At what biaxial strain in the (0001) plane would the maximum zone-centre phonon frequency without LO shift of B2AsP (P3m1) reach 758.3 cm⁻¹, within 2.0 cm⁻¹? Calculations with PBEsol in Quantum ESPRESSO were used to find out. Only a fixed set of settings was available for the simulations: -2.4, -1.2, 0, +1.2 and +2.4 %.

Starting at 0 %, the calculation returned 762.4 cm⁻¹.

The first value was too high. Without knowing which way to move, we ran a second calculation at -2.4 %, which gave 794.7 cm⁻¹.

Since the last step had gone the wrong way, a run at +1.2 %, on the opposite side, followed. It gave 753.9 cm⁻¹.

In the end the target of 758.3 cm⁻¹ was bracketed but not met. The results for the neighbouring settings 0 % and +1.2 % both fell outside the tolerance, with 0 % nearer at 762.4 cm⁻¹. Joining them with a straight line gave an estimate of about +0.6 % for the point where the target would be reached.